Goal: among 11 crystals of space group R3, a crystal with an elastic constant C44 of 95.55 GPa (within 3.00 GPa). Each candidate was run singly with MACE-MPA-0+D3(BJ) in MACE. For each candidate the mean nearest-neighbour distance had been calculated before. The table gives these values.

```
candidate       mean nearest-neighbour distance (Å)
HfCdCl6                                        2.48
MgZnGe2O6                                      1.91
ZrCdAu6S6                                      2.40
MgZnSn2O6                                      2.05
Ga5BN6                                         1.79
YAl3O6                                         1.91
Zn4SiGeSn2O12                                  1.91
Mg2SiGeO6                                      1.86
Sc3Al2Ga2InO12                                 1.95
ScAl2Ga2In3O12                                 1.96
ScGa5N6                                        1.95
```

For crystals of space group R3, earlier results showed mean nearest-neighbour distance and elastic constant C44 moving in opposite directions: where the mean nearest-neighbour distance was larger, the elastic constant C44 was mostly lower. The candidates were chosen accordingly. Run 1 was on ScGa5N6. The elastic constant C44 came to 73.58 GPa. To bring the value up toward the target, a smaller mean nearest-neighbour distance was tried: Mg2SiGeO6, at 1.86 Å, which gave 94.74 GPa. The value fell within the tolerance, so the search ended with this crystal.